Target volume per atom of ZrN (rock salt) and the biaxial strain in the (001) plane that yields it

Calculations with PBEsol in the unnamed plane-wave code determine at which biaxial strain in the (001) plane the volume per atom of ZrN (rock salt) comes to 12.48 Å³ within 0.03 Å³. The available settings are limited to 0, +1.2, +2.4 and +3.6 %.

The first run, at +1.2 %, gives 12.02 Å³.

We know that stretching a crystal usually gives it more volume. As the present value is too low, the search continues with +3.6 % and obtains 12.48 Å³.

This value is within the tolerance, which ends the search.